# A wanted band gap for SnO2 (Fd-3m), reached by changing the thickness of a film with (001) faces

Search over thickness of a film with (001) faces for SnO2 (Fd-3m). Target band gap: 1.216 eV within 0.010 eV. Each run is a PBEsol calculation in VASP. The available settings are 4.5, 6.7, 9 and 11.2 Å. No others can be run.

The first run is at 4.5 Å. It gives 1.371 eV. An extreme setting was used for the first run. The value it gave was too high. The search can only move one way from there. 9 Å came next. It gave 1.166 eV. The results at 4.5 Å and 9 Å lie on either side of the target. 6.7 Å sits between them and gives 1.217 eV. The target was 1.216 eV. This result is within the tolerance. No further runs are needed.

All runs are listed below in the order they were made.

```
thickness (Å)  band gap (eV)
4.5                    1.371
9                      1.166
6.7                    1.217
```